We seek the pressure at which YCu (CsCl type) attains a mean nearest-neighbour distance of 2.966 Å to within 0.002 Å, determining it through SCAN calculations in VASP. In practice this question can only be addressed at 0, 1, 2, 3 and 4 GPa, since these are the only settings at which runs are possible.

The opening run is made at 3 GPa and returns 2.955 Å. The result so far was too low, and since pressure usually brings the atoms closer together, the next run used 2 GPa, which gave 2.966 Å. The result is therefore close enough to the target, and the search concluded after two runs.